# Determination of the strain along [100] under uniaxial stress required for a target density in Sr2TiTaO6 (P4/mmm)

The strain along [100] under uniaxial stress at which the density of Sr2TiTaO6 (P4/mmm) reaches 6.316 g/cm³, within 0.010 g/cm³, was determined from PBE calculations performed with GPAW 26.7.0. Only the settings -3, -1.5, 0, +1.5 and +3 % could be sampled in the calculations.

A first run at +1.5 % gave 6.367 g/cm³.

The value obtained so far was too high. Since stretching a crystal usually lowers its density, the search moved to +3 %, which gave 6.311 g/cm³.

The target of 6.316 g/cm³ is thus met within the tolerance, and the search was concluded after two runs.

Exactly 6.316 g/cm³ would be reached at approximately +2.87 %, as estimated by interpolation between the runs.